### Lattice parameter a of K2Li2AsBr (R3m) as a function of pressure

For K2Li2AsBr (R3m), the pressure is sought that gives a lattice parameter a of 4.9137 Å, with a tolerance of 0.0090 Å. All runs use PBEsol in VASP. No setting other than 0, 0.5, 1 and 2 GPa can be used in the runs.

Starting at 0 GPa, the calculation yields 5.0799 Å. The current result is too high. It is known that pressure usually shortens the lattice parameters, so the search moves to 0.5 GPa, where the value is 5.0272 Å. A straight line through the last two runs reaches the target at about 1.58 GPa. The nearest available setting is 2 GPa, which gives 4.9082 Å. The value is within the tolerance, which ends the search after three runs.